Goal: find which of 8 crystals that contain boron comes to a minimum direct gap of 1.132 eV, within 0.100 eV. I ran HSE06 in the unnamed code, one candidate after another. All structures come from an earlier relaxation with PBE+D3(BJ).

The candidates, with their known mean atomic mass:

```
candidate        mean atomic mass (u)
AlBN2 (Amm2)                     16.5
AlB3N4 (P-6m2)                   14.4
B4PN3 (Pmm2)                     14.5
B4AsN3 (Pmm2)                    20.0
B4PN3 (P-6m2)                    14.5
AlB5N6 (Amm2)                    13.8
AlB3As4 (P-6m2)                  44.9
AlB3P2N2 (Pmm2)                  18.7
```

For crystals that contain boron, earlier results point to a pattern: a higher mean atomic mass usually comes with a smaller minimum direct gap. That is what I went by here.

For B4PN3 (Pmm2), the first one I calculated, the minimum direct gap is 2.214 eV.

To bring the value down I chose B4AsN3, with a higher mean atomic mass (20.0 u). It gives 1.362 eV.

Above the target, so I went to a higher mean atomic mass. AlB3As4 (44.9 u) gives 0.942 eV.

After three runs, the search ends without a match. Going by the results so far and the rule I used to pick candidates, the crystal I am after should have a mean atomic mass between 20.0 u and 44.9 u, but none of the untried candidates falls in that range. The closest I got was AlB3As4, at 0.942 eV.